# Selection by minimum direct gap within a set of films with (11-20) faces

Among 11 films with (11-20) faces, the crystal with a minimum direct gap of 1.34 eV, within 0.09 eV, was searched for by calculating candidates individually with HSE06 in VASP.

The mean nearest-neighbour distance of each candidate, as obtained in earlier calculations, appears in the table below.

<table>
<tr><th>candidate</th><th>crystal structure</th><th>film</th><th>mean nearest-neighbour distance (Å)</th></tr>
<tr><td>Ga4CdSb4S(11-20)</td><td>R3m</td><td>4.3 Å</td><td>2.5225</td></tr>
<tr><td>ZnAlSbTe(11-20)</td><td>R3m</td><td>6.5 Å</td><td>2.6250</td></tr>
<tr><td>Sc2SeC(11-20)</td><td>R3m</td><td>5.6 Å</td><td>2.2129</td></tr>
<tr><td>ZnAlAsSe(11-20)</td><td>R3m</td><td>8.0 Å</td><td>2.4101</td></tr>
<tr><td>AlBN2(11-20)</td><td>R3m</td><td>7.1 Å</td><td>1.5876</td></tr>
<tr><td>MgSnPbSe3(11-20)</td><td>P3m1</td><td>6.2 Å</td><td>2.6448</td></tr>
<tr><td>GaBN2(11-20)</td><td>P3m1</td><td>8.6 Å</td><td>1.6002</td></tr>
<tr><td>ScBN2(11-20)</td><td>P3m1</td><td>4.6 Å</td><td>1.6237</td></tr>
<tr><td>KZnP(11-20)</td><td>P6_3/mmc</td><td>8.1 Å</td><td>2.5669</td></tr>
<tr><td>SrGeTeO6(11-20)</td><td>P312</td><td>5.1 Å</td><td>1.8670</td></tr>
<tr><td>ZnHgS2(11-20)</td><td>R3m</td><td>4.0 Å</td><td>2.3199</td></tr>
</table>

Among films with (11-20) faces, earlier results show that a larger mean nearest-neighbour distance generally goes with a smaller minimum direct gap. This trend guided the choice of candidates. MgSnPbSe3(11-20) was calculated first, with a minimum direct gap of 1.05 eV. With the result below the target, the search moved to Ga4CdSb4S(11-20), whose mean nearest-neighbour distance is smaller at 2.5225 Å, and obtained 2.12 eV. Fitting a straight line to the last two results suggests a mean nearest-neighbour distance of roughly 2.6117 Å. ZnAlSbTe(11-20), at 2.6250 Å, is the closest of the candidates left and gave 1.30 eV. As the value lies within the tolerance, this is the crystal sought, found after three runs.